At what biaxial strain in the (010) plane does the density of TaNb5AsP5 (Cm) reach 7.603 g/cm³, within 0.010 g/cm³? Calculations with PBEsol in GPAW answer this. The choice of setting is limited to 0, +0.75, +1.5 and +2.25 %.

A first calculation at 0 % gives 7.668 g/cm³. So far the result is too high. We know that stretching a crystal usually lowers its density. That points to +1.5 %, which gives 7.535 g/cm³. A straight line through the last two results points to +0.73 %. The nearest setting we can use is +0.75 %. It gives 7.602 g/cm³. Close enough to the target of 7.603 g/cm³. The search ends after three runs.